The target is a substitution energy of 1.05 eV, within 0.05 eV. There are 11 copper-doped crystals to choose from. Each is calculated in turn with PET-OMat-S in UPET. For each candidate, earlier calculations provide the distance to the site's neighbours. These values are given in the table.

<table>
<tr><th>candidate</th><th>crystal structure</th><th>defect</th><th>mean distance to neighbours (Å)</th></tr>
<tr><td>Zn3Cd3TeS5</td><td>P3m1</td><td>Cu-doped, cell of 36 atoms</td><td>2.399</td></tr>
<tr><td>MnAlFeAu</td><td>F-43m</td><td>Cu-doped, cell of 32 atoms</td><td>2.534</td></tr>
<tr><td>AlPt</td><td>P2_13</td><td>Cu-doped, cell of 32 atoms</td><td>2.647</td></tr>
<tr><td>MgScB4</td><td>Pmmm</td><td>Cu-doped, cell of 24 atoms</td><td>2.502</td></tr>
<tr><td>Co</td><td>fcc</td><td>Cu-doped, cell of 27 atoms</td><td>2.514</td></tr>
<tr><td>Li3Ga2</td><td>R-3m</td><td>Cu-doped, cell of 35 atoms</td><td>2.831</td></tr>
<tr><td>Ni8Ge</td><td>I4/mmm</td><td>Cu-doped, cell of 27 atoms</td><td>2.505</td></tr>
<tr><td>K2PtC2</td><td>P-3m1</td><td>Cu-doped, cell of 30 atoms</td><td>1.890</td></tr>
<tr><td>MnZn</td><td>CsCl type</td><td>Cu-doped, cell of 32 atoms</td><td>2.584</td></tr>
<tr><td>AlAg</td><td>R-3m</td><td>Cu-doped, cell of 32 atoms</td><td>2.819</td></tr>
<tr><td>Mg2Zn4Se3S3</td><td>P3m1</td><td>Cu-doped, cell of 36 atoms</td><td>2.396</td></tr>
</table>

Earlier results for copper-doped crystals show a trend. Those with a larger distance to the site's neighbours mostly have a lower substitution energy. We use this to guide the choice.

1. Cu-doped Mg2Zn4Se3S3 is the first candidate. It gives 1.58 eV.
2. The result is above the target. The next choice is Cu-doped AlPt, with a larger distance to the site's neighbours of 2.647 Å. It gives 1.38 eV.
3. Since the value is too high, we move to a larger distance to the site's neighbours. The candidate is Cu-doped AlAg (2.819 Å), which gives 0.03 eV.

The screening stops here with no hit. By the guiding rule and the data so far, the distance to the site's neighbours of the wanted crystal should lie between 2.647 Å and 2.819 Å. Among the untried candidates, none has a distance to the site's neighbours in this window. The closest value came from Cu-doped AlPt: 1.38 eV.